# Determination of the strain along [0001] under uniaxial stress at which ZnBeS2 (P3m1) attains a prescribed minimum direct gap

The strain along [0001] under uniaxial stress at which the minimum direct gap of ZnBeS2 (P3m1) reaches 4.374 eV, within 0.020 eV, is determined from calculations with HSE06@PBE in GPAW. The geometries were not relaxed in these calculations but had been optimized earlier with PBEsol. Only the settings 0, +1, +2 and +3 % could be sampled in the runs.

The initial run is performed at 0 % and gives 4.488 eV.
Since the value at the extreme setting used first was too high, the search was continued on the only remaining side, with +1 %. A value of 4.376 eV was obtained.
The result therefore agrees with the target of 4.374 eV within the tolerance, so no further runs were made. In total, two runs were required.